# Share of Br replaced by Cl as a handle on the volume per atom of Sc2PBr3 (P4/mmm)

Using PBE in VASP, we vary the share of Br replaced by Cl for Sc2PBr3 (P4/mmm) until its volume per atom comes to 25.73 Å³, within 0.10 Å³. We can run the calculations at 0, 33.3, 66.7 and 100 %, and at no other settings.

At 33.3 %, the first result is 24.90 Å³. Too low so far, and with one point the direction is unknown. The run at 66.7 % gives 24.06 Å³. A straight line through the last two runs reaches the target at about 0 %. The nearest available setting is 0 %, which gives 25.68 Å³. That is within the tolerance, which ends the search after three runs.